This entry documents a search for the share of Nb replaced by Ta at which Nb3Sb (Pm-3n) attains a formation energy of -0.1737 eV/atom (tolerance 0.0070 eV/atom), using r2SCAN in VASP 6.6.1. The search is restricted to the computed settings, namely 0, 33.3, 66.7, 83.3 and 100 %.

Starting at 83.3 %, the value obtained is -0.1865 eV/atom. The result lies below the target. To establish the direction, a second calculation is performed at 100 %, which yields -0.1513 eV/atom. The search ends without a match. Settings 83.3 % and 100 % are neighbours, and their results bracket -0.1737 eV/atom, yet both fall outside the tolerance. Linear interpolation places the target at roughly 89 %. The nearest result is that of 83.3 %, namely -0.1865 eV/atom.